We look for the share of Y replaced by Sc at which Y3AlGaN5 (Cm) has a volume per atom of 12.335 Å³, within 0.100 Å³. The runs use PBEsol in VASP. We can only run the calculations at 0, 33.3, 66.7 and 100 %.

We start at 33.3 %. The result is 11.724 Å³.

This is too low. One run does not show which way to go, so we try 100 %. It gives 10.334 Å³.

The linear estimate is about 4 %. We use 0 %, the nearest setting, and obtain 12.375 Å³.

That is close enough to 12.335 Å³. The search stops after three runs.